### Cd4HgTe3Se2 (Imm2): finding the biaxial strain in the (100) plane for a given density

Problem: at which biaxial strain in the (100) plane does the density of Cd4HgTe3Se2 (Imm2) reach 6.18 g/cm³, to within 0.01 g/cm³? This is answered by calculations with PET-OMat-S+D3(BJ) in UPET. Restrict the search to -1, -0.5, 0, +0.5 and +1 %, since these are the only settings at which runs can be carried out.

Run 1 at 0 %: 6.13 g/cm³. So far the result is too low, and stretching a crystal usually lowers its density. This points to -1 %, where we obtain 6.19 g/cm³.

That is close enough to the target, so we stop here. Exactly 6.18 g/cm³ corresponds, by interpolation, to about -0.833 %.